Locating the biaxial strain in the (001) plane at which ZrO2 (P4_2/mnm) attains a required band gap

We sought the biaxial strain in the (001) plane at which the band gap of ZrO2 (P4_2/mnm) reaches 3.51 eV, within 0.01 eV, using PBEsol calculations in GPAW 26.7.0. Runs are available at 0, +1.2, +2.4 and +3.6 % and at no other settings.

At +3.6 %, the calculated value is 3.44 eV.

Since the first run was made at an extreme setting and the value obtained was too low, the remaining settings all lie on one side. Of these, +2.4 % is the next, and it gives 3.50 eV. This meets the target within the tolerance, and the search is therefore complete.